For TiTaSi2Ge2 (F222), we look for the strain along [100] under uniaxial stress at which the volume per atom comes to 15.328 Å³, within 0.010 Å³. Each run is a calculation with PET-OMat-S in UPET 0.3.1. Calculations are available only at the following settings: -2.25, -1.5, -0.75 and 0 %.

The first run, at -1.5 %, gives 15.258 Å³.

The value so far is too low. Since stretching a crystal usually gives it more volume, the next setting should lie on the side this indicates, so we try 0 %. It gives 15.398 Å³.

Taking the last two runs and joining them with a straight line, we expect the target at roughly -0.75 %. The closest available setting, -0.75 %, gives 15.329 Å³.

This is within the tolerance of the target, so the search ends here.

The table below lists all of these runs in the order in which they were made.

| strain (%) | volume per atom (Å³) |
|---|---|
| -1.5 | 15.258 |
| 0 | 15.398 |
| -0.75 | 15.329 |